## Control of density in NaTaO3 (cubic perovskite) by share of O replaced by S

For NaTaO3 (cubic perovskite), the share of O replaced by S is sought at which the density equals 5.8 g/cm³ to within 0.1 g/cm³. Each run uses PBE in CP2K 2026.2. Calculations are available only at 0, 33.3, 66.7, 83.3 and 100 %.

The search begins at 66.7 %, with a result of 5.1 g/cm³. This falls short of the target. A second run at 0 % is needed to find the direction, and it gives 6.8 g/cm³. From a linear estimate through the last two points, the target lies at about 39 %. The run at the nearest available setting, 33.3 %, gives 5.8 g/cm³. This meets the target of 5.8 g/cm³ within the tolerance, and no further runs are needed.